I searched for the biaxial strain in the (11-20) plane that gave MgZnO2 (R-3m) a mean nearest-neighbour distance of 2.101 Å within 0.002 Å, calculating each setting with PBEsol in CP2K. The set of settings open to calculation was -1.5, -0.75, 0, +0.75 and +1.5 %, and nothing else.

The first run, at 0 %, gave 2.131 Å.

With the result too high, I used the fact that stretching a crystal usually moves its atoms apart to pick the side of the next step. -0.75 % gave 2.116 Å.

A linear estimate from the previous two points gave about -1.50 %. I ran the nearest available setting, -1.5 %, which gave 2.101 Å.

That was within the tolerance of the target, so the search stopped there.

Below is the full list of runs, in the same order as they were made.

| strain (%) | mean nearest-neighbour distance (Å) |
|---|---|
| 0 | 2.131 |
| -0.75 | 2.116 |
| -1.5 | 2.101 |